### A wanted volume per atom among crystals that contain tin

Among 12 crystals that contain tin, which one comes to a volume per atom of 24.495 Å³, within 0.500 Å³? To find out, SevenNet-l3i5+D3(BJ) calculations are run in SevenNet 0.13.0, one crystal at a time.

We already have the mean atomic mass for all candidates, as listed here.

| candidate | structure | mean atomic mass (u) |
|---|---|---|
| Ge3SnO8 | C2/m | 38.72 |
| ZnSnO2 | I4mm | 54.02 |
| ZnSn3O4 | Pmm2 | 60.69 |
| HfSnS4 | P2/m | 70.91 |
| SrSnBi2O6 | R32 | 72.03 |
| HfSnO4 | P2/c | 60.20 |
| SiGe2Sn3N8 | Cm | 45.82 |
| HfZn2SnO6 | R3 | 52.40 |
| Hf3SnO8 | I-42m | 65.18 |
| Sn2SeS3 | Pmc2_1 | 68.76 |
| Zn4SiSnO8 | I-4 | 38.31 |
| SnSe2 | C222_1 | 92.22 |

Earlier results for crystals that contain tin show that those with a higher mean atomic mass mostly have a larger volume per atom. This guides the choice of the next candidate.

The first candidate is ZnSnO2, with a volume per atom of 16.372 Å³. The value falls short, so the next choice is SrSnBi2O6, with a higher mean atomic mass of 72.03 u. It comes out at 16.561 Å³. Too low, so a higher mean atomic mass is wanted next. SnSe2, with 92.22 u, gives 34.197 Å³. After three runs, the search ends without a match. The results so far, together with the rule that guided the search, place the wanted mean atomic mass between 72.03 u and 92.22 u, but none of the untried candidates falls in that range. The closest result was that of SrSnBi2O6, at 16.561 Å³.